**Locating a specified onset of strong absorption among crystals that contain silicon**

Candidates: 11 crystals that contain silicon. The onset of strong absorption of each is calculated in turn with HSE06 in VASP 6.6.1 until one reaches 2.131 eV within 0.200 eV. Known band gaps of the candidates, from earlier calculations, are as follows.

| candidate | structure | band gap (eV) |
|---|---|---|
| CdCu2SiTe4 | I-42m | 1.31 |
| GeSiO3 | cubic perovskite | 3.51 |
| CuSiPS | R3m | 1.04 |
| MgSiAs2 | I-42d | 1.84 |
| SiC | zinc blende | 2.25 |
| SiPb6O8 | F-43m | 3.20 |
| SiO2 | P3_221 | 7.71 |
| Zn4SiGeO8 | I-4 | 4.25 |
| MgCuAgSiSe4 | I-4 | 1.88 |
| CdCu2SiTe4 | I-4 | 1.40 |
| MgSiO3 | Cmcm | 7.09 |

For crystals that contain silicon, earlier results show that those with a larger band gap mostly have a higher onset of strong absorption. The next candidate is chosen on this basis. First run: GeSiO3, giving 3.779 eV. The last value is too high. Moving to a smaller band gap, the next candidate is MgCuAgSiSe4, with 1.88 eV. It gives 3.238 eV. Since the value exceeds the target, CdCu2SiTe4 (I-42m) is chosen next for its smaller band gap of 1.31 eV. Result: 2.256 eV. This crystal satisfies the requirement, so no further candidates are checked. Total: three runs.